Here we search for a density of 3.479 g/cm³, within 0.100 g/cm³, among 11 crystals of space group P4/mmm that contain sulfur. Candidates are calculated one at a time with PBE in GPAW.

For every candidate, the mean atomic mass is known in advance. Here are the values:

```
candidate  mean atomic mass (u)
BaSnSO2                      64
Mg2SeS                       40
Li4SeS                       23
Sr2SO                        56
Hf2SeSCl4                    76
CuBiS2                       84
SrCaS2                       48
GeSnTeS                      88
ScCr2CuS4                    43
HfSnSO2                      72
Sn2SN                        71
```

Among crystals of space group P4/mmm that contain sulfur, earlier results show the density mostly rising with the mean atomic mass: a higher mean atomic mass usually means a higher density. This guides the search. First we calculate GeSnTeS and obtain 5.532 g/cm³. The result is above the target. We therefore pick a crystal with a lower mean atomic mass, BaSnSO2 (64 u), and get 5.750 g/cm³. The result for BaSnSO2 moved away from the target, against the rule of thumb. So the mean atomic mass is not all that counts. We continue the search. We need a lower result, which points to a lower mean atomic mass. Mg2SeS, with 40 u, gives 3.420 g/cm³. That is close enough to the target of 3.479 g/cm³, so the search ends with this crystal after three runs.